### A search of crystals of four elements for a chosen minimum direct gap

The aim is to identify, among 15 crystals of four elements, a crystal with a minimum direct gap of 0.781 eV within 0.090 eV, calculating the minimum direct gap of one candidate after another with PBE+D3(BJ) in CP2K. Earlier calculations have already provided the mean nearest-neighbour distance of every candidate, summarised in the table that follows.

| candidate | structure | mean nearest-neighbour distance (Å) |
|---|---|---|
| CuBiTeSe | R3m | 2.6245 |
| KNa2AuO2 | I4mm | 2.2099 |
| Al3InSbAs3 | Ima2 | 2.5153 |
| AlB2SbP2 | P3m1 | 2.1171 |
| AlInAsP | R3m | 2.4748 |
| SrAl2B2O7 | R32 | 1.5560 |
| MgCdSn2O6 | R3 | 2.0879 |
| AlGaInAs3 | Cm | 2.4872 |
| Al2GaAsP2 | P3m1 | 2.3783 |
| Al5SbAs2P2 | R3m | 2.4244 |
| Ga2InB2N5 | I-4m2 | 1.7926 |
| AlGaSbAs | Pmm2 | 2.5338 |
| CsSbH2O4 | P2_1 | 1.5198 |
| RbPbIBr2 | P4/mmm | 3.2322 |
| ZnCdSeS | Pmm2 | 2.4344 |

Among crystals of four elements, a larger mean nearest-neighbour distance has generally gone together with a smaller minimum direct gap in earlier results, which helps to decide which candidate to try. The calculation for KNa2AuO2, the first candidate, yields a minimum direct gap of 2.353 eV. Since the result lies above the target, the next candidate should have a larger mean nearest-neighbour distance. The crystal CuBiTeSe, with 2.6245 Å, gives 0.664 eV. By a linear estimate from the last two results, the target corresponds to a mean nearest-neighbour distance near 2.5958 Å. The closest remaining candidate is AlGaSbAs (2.5338 Å), which yields 0.335 eV. With AlGaSbAs the value went the wrong way, despite what the mean nearest-neighbour distance suggested, so more than the mean nearest-neighbour distance is at work here. Further candidates follow. Since the result lies below the target, the next candidate should have a smaller mean nearest-neighbour distance. The crystal Al2GaAsP2, with 2.3783 Å, gives 1.692 eV. A straight line through the last two results puts the target at a mean nearest-neighbour distance of about 2.4827 Å. Of the candidates left, AlGaInAs3 comes nearest, at 2.4872 Å, and gives 0.492 eV. Following a straight line through the last two results, the target should lie at a mean nearest-neighbour distance of about 2.4610 Å. The nearest candidate still available is AlInAsP, with 2.4748 Å, and it gives 0.697 eV. The result lies within the allowed deviation from the target, and this crystal ends the search.